Volume per atom search among crystals that contain tantalum

The volume per atom of 13 crystals that contain tantalum is calculated one by one with MACE-MPA-0+D3(BJ) (MACE) until one reaches 11.3 Å³ within 0.2 Å³. Known mean atomic mass for all candidates:

```json
[
  {"candidate": "Ba2TaBiO6 (R-3)", "mean atomic mass (u)": 76},
  {"candidate": "Ba2YTaO6 (P4/mmm)", "mean atomic mass (u)": 64},
  {"candidate": "Li2TaNbO6 (C2/c)", "mean atomic mass (u)": 38},
  {"candidate": "CsLiTaNbO6 (R3m)", "mean atomic mass (u)": 51},
  {"candidate": "ScTa3O9 (Pnma)", "mean atomic mass (u)": 56},
  {"candidate": "TiTaAlO6 (P4_2nm)", "mean atomic mass (u)": 39},
  {"candidate": "YScTaNbO8 (P2)", "mean atomic mass (u)": 45},
  {"candidate": "LuTaO4 (Cmmm)", "mean atomic mass (u)": 70},
  {"candidate": "KYTaInO6 (P4mm)", "mean atomic mass (u)": 52},
  {"candidate": "TaNbP2 (Imm2)", "mean atomic mass (u)": 84},
  {"candidate": "TaCuO3 (R-3c)", "mean atomic mass (u)": 58},
  {"candidate": "TaCuN2 (R-3m)", "mean atomic mass (u)": 68},
  {"candidate": "LaTaSn2O6 (C2/m)", "mean atomic mass (u)": 65}
]
```

Guide for the search: in earlier results for crystals that contain tantalum, volume per atom mostly rises with mean atomic mass, a higher mean atomic mass going with a larger volume per atom.

The first candidate, LuTaO4, gives 12.8 Å³.

Too high, so the search moves to a lower mean atomic mass. TaCuO3, with 58 u, gives 11.2 Å³.

This crystal fits. No further candidates checked.